I want the biaxial strain in the (001) plane at which Si (C2/m) has a minimum optical phonon frequency of 84.5 cm⁻¹, to within 0.5 cm⁻¹. To find it, I run PBE calculations in the unnamed plane-wave code. Runs are only possible at -0.8, 0, +0.8 and +1.6 %.

I start at 0 %, which gives 88.3 cm⁻¹. Since the result is too high and a single run shows no direction, I add a run at +1.6 %. It yields 94.8 cm⁻¹. From the last two points, a straight line gives roughly -0.94 %. The closest setting I can use is -0.8 %, and it gives 84.5 cm⁻¹. The result lies within the tolerance, and I end the search.